We look for the strain along [001] under uniaxial stress that gives ZrH2 (I4/mmm) a c-axis phonon-limited resistivity at 300 K of 12.99 μΩ cm, within 0.20 μΩ cm, using r2SCAN calculations in the unnamed plane-wave code. The available runs cover -3.6, -2.4, -1.2 and 0 % and nothing in between.

Starting from 0 %, the calculation gives 14.39 μΩ cm.

The search began at one boundary of the settings, where the value proved too high. Moving to the only side left, it tries -2.4 % and finds 11.88 μΩ cm.

Treating the change between the last two runs as linear, we expect the target near -1.3 %. The run at -1.2 %, the nearest available, gives 12.90 μΩ cm.

This result falls inside the tolerance, and the search stops here.